### A target minimum direct gap for Sr2IBr3 (P-6m2) and the biaxial strain in the (10-10) plane that yields it

We vary the biaxial strain in the (10-10) plane for Sr2IBr3 (P-6m2). The goal is a minimum direct gap of 4.038 eV, within 0.010 eV. The calculations use HSE06@PBE in GPAW. The structures used here come from an earlier relaxation with LDA. Settings in between cannot be run. The allowed settings are 0, +0.75, +1.5 and +2.25 %.

The first setting tried is 0 %. It yields 4.184 eV. The first run sits at one end of the available settings. Its value is too high. Settings on one side remain to be tried. Next comes +0.75 %, with a result of 4.110 eV.

A straight line through the last two runs reaches the target at about +1.48 %. The nearest available setting is +1.5 %. It gives 4.034 eV. The value lies within the tolerance. We stop after three runs.